The target is a lattice parameter c of 5.38 Å for CdCuS2 (P-4m2), with a tolerance of 0.01 Å. We vary the pressure and compute each setting with PBE in GPAW 26.7.0. The setup permits runs at 0, 2, 4 and 6 GPa. No intermediate or further settings enter the calculation.

We start at 0 GPa and obtain 5.53 Å. The current value is too high. Since pressure usually shortens the lattice parameters, the search moves to 4 GPa, which gives 5.38 Å. That meets the tolerance, so no further run is needed.